The search covers 10 crystals of three elements, looking for a density of 9.5 g/cm³ within 0.3 g/cm³, and each candidate is calculated individually with PBEsol in the unnamed plane-wave code. Below are the candidates together with their mean atomic mass, which is known already.

```
candidate          mean atomic mass (u)
TiTa3N2 (P3m1)                      103
Zn2CdS3 (P6_3mc)                     57
HfNbC2 (P4/nmm)                      74
CrCo2Ge (Heusler)                    61
InNi3Sn2 (P6/mmm)                    88
Al2CoB6 (R-3m)                       20
CuAgN (P6_3/mmc)                     62
Co2Ni2Ag (R-3m)                      69
Cs2PtCl4 (P4/mmm)                    86
Zr3Ag3Au2 (Pmm2)                    124
```

Earlier results for crystals of three elements show that those with a higher mean atomic mass mostly have a higher density, which helps guide the choice of the next candidate. First up is CuAgN, with a result of 8.2 g/cm³. The value falls short, so the next choice is HfNbC2, whose mean atomic mass of 74 u is higher. Its result is 10.6 g/cm³. Drawing a straight line through the two most recent results suggests a mean atomic mass near 68 u, so the next candidate is Co2Ni2Ag, with 69 u, which yields 9.7 g/cm³. This crystal fits the requirement, so no further candidates need to be checked.